Locating a crystal with a given maximum zone-centre phonon frequency without LO shift among crystals of space group C2/m

The task is to find, among 13 crystals of space group C2/m, a crystal whose maximum zone-centre phonon frequency without LO shift is 245.08 cm⁻¹ to within 20.00 cm⁻¹. Candidates are computed one by one with PET-MAD-S 1.6 in UPET 0.3.1.

The bulk modulus of each candidate is known from earlier calculations and is listed below.

| candidate | bulk modulus (GPa) |
|---|---|
| Sc4GaInN6 | 203 |
| Zr4TiC5 | 212 |
| Pb2SeS | 52 |
| Ba4P2ClF | 29 |
| Ir3WO8 | 234 |
| ZrTaN2 | 236 |
| HfTiPt2S8 | 43 |
| NbVGa6 | 116 |
| Ti4CN3 | 255 |
| Ta3V2C5 | 243 |
| Cd2Bi2O7 | 66 |
| Mg3Al4 | 55 |
| Zr5TiN6 | 213 |

In earlier results for crystals of space group C2/m, candidates with a higher bulk modulus have mostly had a higher maximum zone-centre phonon frequency without LO shift, which points the search in a useful direction.

The search begins with Zr4TiC5, which gives 654.89 cm⁻¹. To bring the value down, we pick Ba4P2ClF, whose bulk modulus of 29 GPa is lower. This yields 241.58 cm⁻¹. This is the crystal we were looking for, and the search ends here.